### Searching crystals of space group P4/mmm for a given minimum direct gap

Target: minimum direct gap equal to 1.02 eV within 0.10 eV, among 10 crystals of space group P4/mmm. Method PBE, code CP2K, one candidate per run.

The table lists the formation energy for each candidate, from previous calculations.

```json
[
  {"candidate": "Sr2HfPbO6", "formation energy (eV/atom)": -2.48},
  {"candidate": "CaTi2ZnO6", "formation energy (eV/atom)": -2.49},
  {"candidate": "KYHf2O6", "formation energy (eV/atom)": -3.24},
  {"candidate": "CaZrAl2O6", "formation energy (eV/atom)": -2.92},
  {"candidate": "KScTi2O6", "formation energy (eV/atom)": -2.80},
  {"candidate": "CsHf2InO6", "formation energy (eV/atom)": -2.45},
  {"candidate": "Ba2SrHf3O9", "formation energy (eV/atom)": -3.43},
  {"candidate": "LiYHf2O6", "formation energy (eV/atom)": -3.17},
  {"candidate": "RbYHf2O6", "formation energy (eV/atom)": -3.21},
  {"candidate": "CsYHf2O6", "formation energy (eV/atom)": -3.15}
]
```

In crystals of space group P4/mmm, the formation energy and minimum direct gap have mostly moved in opposite directions in earlier results: a higher formation energy, a smaller minimum direct gap. That is used to pick the next candidate. The calculated minimum direct gap of CsYHf2O6, the first candidate, is 3.35 eV. The result is too high. CaTi2ZnO6, whose formation energy is −2.49 eV/atom and so higher, gives 1.06 eV. That is close enough to 1.02 eV to be within the tolerance, so this crystal is the one sought.